The question here is which of 9 crystals with the zinc-blende structure has a longitudinal speed of sound of 4.30 km/s, within 0.08 km/s. The longitudinal speed of sound was calculated with Stillinger-Weber in LAMMPS 22 Jul 2025, for one candidate at a time.

Earlier calculations give the volume per atom of every candidate. These values are collected in the table below.

| candidate | volume per atom (Å³) |
|---|---|
| ZnS | 19.749 |
| HgTe | 33.698 |
| ZnSe | 22.773 |
| HgSe | 28.148 |
| HgS | 25.128 |
| GaN | 11.483 |
| ZnTe | 28.387 |
| CdS | 24.833 |
| CdSe | 27.681 |

The choice is guided by earlier results for crystals with the zinc-blende structure: those with a larger volume per atom mostly have a lower longitudinal speed of sound.

The search begins with ZnTe. Its longitudinal speed of sound is 3.71 km/s.

Too low a value calls for a smaller volume per atom. The next candidate is HgS, at 25.128 Å³, and it gives 3.62 km/s.

For HgS, the value moved away from the target instead of toward it. Clearly the volume per atom is not the only factor, but the search goes on. Since the result is too low, we moved to a smaller volume per atom and calculated ZnSe (22.773 Å³), obtaining 4.32 km/s.

This crystal therefore meets the requirement, and no further candidates need to be calculated.